The aim was to find the thickness of a film with (100) faces at which SiGeN2O (P2_1) attained a minimum direct gap of 3.16 eV within 0.02 eV. Calculations were performed with LDA in the unnamed plane-wave code. Only the settings 4.8, 9.5, 14.3 and 19.1 Å were available for the calculations.

The first run, at 14.3 Å, gave 3.25 eV. With the value above the target and only one run available, the direction was unknown. A second run at 19.1 Å gave 3.29 eV. Reversing the direction of the last step, a run at 9.5 Å gave 3.15 eV. This met the target of 3.16 eV within the tolerance, completing the search after three runs.

The runs described above were made in the order shown below.

```
thickness (Å)  minimum direct gap (eV)
14.3                              3.25
19.1                              3.29
9.5                               3.15
```